The aim is to find the pressure at which CaO (rock salt) has a lattice parameter a of 4.76 Å, to within 0.01 Å. Calculations use PET-OMat-S in UPET. Calculations can be done at 0, 3, 6 and 9 GPa only, which sets the resolution of the answer.

We start at 9 GPa and obtain 4.72 Å. So far the result is too low. It is known that pressure usually shortens the lattice parameters. This points to 3 GPa as the next setting, which yields 4.80 Å. A linear estimate from the last two runs puts the target near 6.0 GPa. We run at 6 GPa, the closest available setting, and obtain 4.76 Å. The result is close enough to 4.76 Å, and no further runs are needed.